Runs with PBEsol in VASP search for the biaxial strain in its plane that brings the electron affinity of MgCdCl4 (single layer) to 3.537 eV, within 0.007 eV. Runs are possible only at -0.75, 0, +0.75 and +1.5 %.

At 0 %, the first result is 3.587 eV. The value exceeds the target. To find the direction, a second run is made at +1.5 %. Result: 3.688 eV. A straight line through the last two runs reaches the target near -0.74 %. The nearest available setting is -0.75 %, which gives 3.539 eV. Here the search ends, since the result is within the tolerance.

Listed here in chronological order are all the runs just described.

| strain (%) | electron affinity (eV) |
|---|---|
| 0 | 3.587 |
| 1.5 | 3.688 |
| -0.75 | 3.539 |